At which pressure does Al2Ga (I4/mmm) have a maximum zone-centre phonon frequency without LO shift of 299 cm⁻¹? Tolerance 2 cm⁻¹. Runs use PET-OMAD-S in UPET. Settings are limited to 0, 2.5, 5 and 7.5 GPa. Other values cannot be run.

Started at 0 GPa. Result: 280 cm⁻¹.

The first run used the setting at one end of the range. Its value was too low. Only settings on one side are left, so 5 GPa is next. It gives 315 cm⁻¹.

From a straight line through the last two results: about 2.7 GPa. Nearest setting, 2.5 GPa, gives 299 cm⁻¹.

Target met. 2.5 GPa gives 299 cm⁻¹. Total: three runs.

Run list, oldest first:

| pressure (GPa) | max. phonon at Γ, no LO shift (cm⁻¹) |
|---|---|
| 0 | 280 |
| 5 | 315 |
| 2.5 | 299 |